**Which of the crystals of three elements meets the effective hole mass requirement**

Which of 12 crystals of three elements has an effective hole mass of 0.76 mₑ, within 0.08 mₑ? To answer this, the effective hole mass is calculated with PBEsol in VASP for one candidate after another. Earlier calculations give the minimum direct gap of each candidate, as listed below.

| candidate | minimum direct gap (eV) |
|---|---|
| Sc5InN6 (P-6m2) | 1.37 |
| WSO6 (P42_12) | 0.56 |
| CsRbO (half-Heusler) | 2.24 |
| Rb2MoO4 (spinel) | 4.60 |
| ZrSn2N4 (R3m) | 0.98 |
| Mg4SnN4 (P-43m) | 0.83 |
| ScInN2 (I-42d) | 2.31 |
| LaLuO3 (P-6m2) | 2.02 |
| SiGeO4 (C2/c) | 4.12 |
| RbSnAs (P6_3mc) | 0.47 |
| LiInTe2 (I-42d) | 1.46 |
| Si2PbN4 (Cc) | 1.14 |

Earlier results for crystals of three elements show that those with a larger minimum direct gap mostly have a larger effective hole mass. This guides the choice of candidates.

First, Si2PbN4 is calculated, giving 1.18 mₑ.

This is too high, so the next candidate has a smaller minimum direct gap: RbSnAs, whose minimum direct gap is 0.47 eV. It gives 0.27 mₑ.

A linear estimate puts the target at a minimum direct gap of about 0.83 eV. Of the remaining crystals, Mg4SnN4 comes closest with 0.83 eV, and its calculation gives 2.23 mₑ.

A straight line through the last two results puts the target at a minimum direct gap of about 0.56 eV. Of the candidates left, WSO6 comes nearest, at 0.56 eV, and it gives 0.72 mₑ.

That value is close enough to 0.76 mₑ, so this crystal is the one sought, found after four runs.